### A crystal with the target formation energy among crystals of space group Ima2 that contain boron

This entry records a search among 8 crystals of space group Ima2 that contain boron for a formation energy of -0.134 eV/atom, within 0.010 eV/atom. I run PBEsol in GPAW for one candidate at a time. Below are the candidates with their known mean atomic mass.

```json
[
  {"candidate": "FeNiB", "mean atomic mass (u)": 41.8},
  {"candidate": "FePdB", "mean atomic mass (u)": 57.7},
  {"candidate": "MnFeB", "mean atomic mass (u)": 40.5},
  {"candidate": "FeCoB", "mean atomic mass (u)": 41.9},
  {"candidate": "Al3BSbAs3", "mean atomic mass (u)": 54.8},
  {"candidate": "InBAsP", "mean atomic mass (u)": 57.9},
  {"candidate": "CoPtB", "mean atomic mass (u)": 88.3},
  {"candidate": "CoPdB", "mean atomic mass (u)": 58.7}
]
```

In earlier results for crystals of space group Ima2 that contain boron, the mean atomic mass and the formation energy mostly rise together, with a higher mean atomic mass usually meaning a higher formation energy. This guides my choice.

I start with FeCoB, which gives -0.343 eV/atom. The value falls short, so the next candidate is CoPdB, with the higher mean atomic mass of 58.7 u. I get -0.075 eV/atom. The last two results define a straight line that reaches the target at a mean atomic mass of about 55.0 u. Of the candidates not yet calculated, Al3BSbAs3 (54.8 u) is closest, and its result is -0.092 eV/atom. This entry ends the search. Judging by the computed values and the rule I followed, the target crystal would need a mean atomic mass from 41.9 u to 54.8 u. I could not find an untried candidate within those bounds. Of all results, Al3BSbAs3's -0.092 eV/atom was the closest.